Adjusting the shear strain between [010] and [001] to obtain a chosen minimum direct gap for AlGa2InP4 (Cm)

At which shear strain between [010] and [001] does the minimum direct gap of AlGa2InP4 (Cm) come to 1.01 eV, within 0.01 eV? This is determined here by calculations with PBEsol, carried out in VASP 6.6.1. Only the settings 0, +1.5, +3 and +4.5 % were available for the runs.

A first calculation at 0 % returns 1.08 eV. The opening run sat at one end of the available settings, and the value it produced was too high. The remaining candidates all lie on one side, so +1.5 % comes next. Its result is 1.06 eV. According to a straight line through the previous two runs, the target lies at about +5.2 %. At +4.5 %, the setting closest to this, the calculation gives 0.96 eV. A linear estimate from the last two results places the target near +3.0 %, so the next run is at +3 %, the closest available setting. It yields 1.02 eV. This is within the tolerance of the target, so the search ends here.